Among 9 elemental crystals, we look for one whose product of resistivity and mean free path lies within 0.200 ×10⁻¹⁶ Ω m² of 9.119 ×10⁻¹⁶ Ω m². The calculations use VASP at the rVV10 level, one candidate at a time.

The candidates and their Fermi velocity, as found in earlier calculations, are as follows.

```
candidate	structure	mean Fermi velocity (×10⁵ m/s)
Au	fcc	13.06
Re	fcc	7.03
Ir	fcc	7.30
Rh	fcc	5.63
W	bcc	7.79
Li	fcc	7.91
Tc	fcc	6.50
Fe	fcc	3.76
Na	bcc	10.91
```

Among elemental crystals, a higher Fermi velocity has mostly gone with a larger product of resistivity and mean free path in earlier results. The search uses this to decide which candidate to try.

The calculation for Fe, the first candidate, yields a product of resistivity and mean free path of 3.842 ×10⁻¹⁶ Ω m². The result lies below the target. We therefore move to a higher Fermi velocity and try Li (7.91 ×10⁵ m/s), which gives 9.212 ×10⁻¹⁶ Ω m². The value is close enough to 9.119 ×10⁻¹⁶ Ω m², so this is the crystal required.